## Which of the crystals of space group P3m1 has the wanted band gap?

To find which of 12 crystals of space group P3m1 has a band gap of 1.560 eV within 0.050 eV, we run LDA (VWN) calculations in FLEUR MaX-R8.1, one candidate at a time. We used crystal structures relaxed earlier with PBEsol.

We already know the mean atomic mass of each candidate, collected in the table below.

```
candidate  mean atomic mass (u)
ZrTiNbN3                  45.67
WSiC2                     58.99
ZnCd2HgS4                 77.38
Al3SbAs2                  58.76
SiGe3                     61.49
Al2GaAsP2                 43.43
Co5CuAg2                  71.74
Al2CS                     24.51
Zn2HgS3                   71.25
Si5Ge                     35.51
YScN2                     40.47
HgZnTe2                  130.29
```

Earlier work on crystals of space group P3m1 suggests a helpful rule for them: where the mean atomic mass is higher, the band gap is mostly smaller. This guides the choice. We begin with Co5CuAg2, whose band gap comes out as 0.000 eV. The value falls short, so we move to Al2CS, with a lower mean atomic mass of 24.51 u, and obtain 1.571 eV. That settles it: this is the crystal the search set out to find.